A screen of crystals that contain lithium by band gap

To find a crystal with a band gap of 6.154 eV within 0.300 eV among 13 crystals that contain lithium, candidates are calculated one after another with AM05 in Elk. All structures were first relaxed with r2SCAN and then used for these calculations. Each candidate comes with a known mean atomic mass, listed here.

| candidate | structure | mean atomic mass (u) |
|---|---|---|
| LiMg2Ge | F-43m | 32 |
| LiF | rock salt | 13 |
| Li2ClF | P4/mmm | 17 |
| LiInO2 | P4/mmm | 38 |
| Li2O | antifluorite | 10 |
| SrLiO2 | P4/mmm | 32 |
| LiSiPb | P6_3/mmc | 81 |
| Li4ClF3 | Pm-3m | 15 |
| LiInO2 | R-3m | 38 |
| Li4Cl3F | Pm-3m | 19 |
| LiPtSi | half-Heusler | 77 |
| LiCl | rock salt | 21 |
| Li3AgSe2 | R-3m | 48 |

The choice is guided by earlier results for crystals that contain lithium: in these, a higher mean atomic mass mostly comes with a smaller band gap. For Li4ClF3, the first candidate, the result is 7.572 eV. With the result above the target, the search moves to a higher mean atomic mass and takes LiCl (21 u), which gives 6.337 eV. This is the crystal sought, and the search ends.